Which of 11 crystals of space group I4/mmm has a band gap of 2.7 eV, within 0.1 eV? We calculate the band gap for one candidate at a time. Each run uses PBE+D4 in CP2K. The table below lists the mean nearest-neighbour distance of each candidate from earlier calculations.

```
candidate	mean nearest-neighbour distance (Å)
K5Ba2Sb3	3.63
Rb4SrMgZn2F12	2.24
KAgO	2.28
CsAgO	2.39
CaO2	1.83
NaAgO	2.16
K5Sr2Sb3	3.55
Sr2ZnN2	2.12
RbAgO	2.33
CdHg2	2.98
Sr2CuBr2O2	2.50
```

Earlier data on crystals of space group I4/mmm help here. In these, the band gap is mostly smaller where the mean nearest-neighbour distance is larger. This tells us which candidate to try. We begin with RbAgO, which gives 1.4 eV. Too low. We move to a smaller mean nearest-neighbour distance and choose CaO2 (1.83 Å). The result is 2.8 eV. This is the crystal we were looking for. The search stops here.